Among 11 sheets that contain zirconium, the search looks for an ionisation energy of 6.42 eV, within 0.03 eV. Each candidate receives its own calculation with LDA in GPAW. A separate method, PBE+D3(BJ), supplies the relaxed crystal structures used here.

The following table gives the band gap of each candidate from earlier calculations.

```
candidate           form  band gap (eV)
ZrHf2Se3S3  single layer            0.5
Zr2Se3S         2 layers            0.2
ZrHf3S8     single layer            0.9
ZrS2            5 layers            0.6
ZrHfSe4         2 layers            0.2
ZrHfSe3S    single layer            0.4
ZrTiN2Cl2       2 layers            1.0
ZrHf2TiS8   single layer            0.5
Zr2HfSe6        2 layers            0.2
ZrHf2Se4S2      2 layers            0.3
ZrHfS4          3 layers            0.9
```

The search relies on a trend from earlier results for sheets that contain zirconium: where the band gap is larger, the ionisation energy is mostly higher as well.

The first result, for ZrHf2Se4S2, is 5.78 eV. The value is too low, so ZrHf3S8, with a larger band gap of 0.9 eV, comes next and gives 6.50 eV. Since the value lies above the target, the search picks ZrS2, whose band gap of 0.6 eV is smaller. It gives 6.43 eV. This crystal is the one the search looks for, so the search stops here.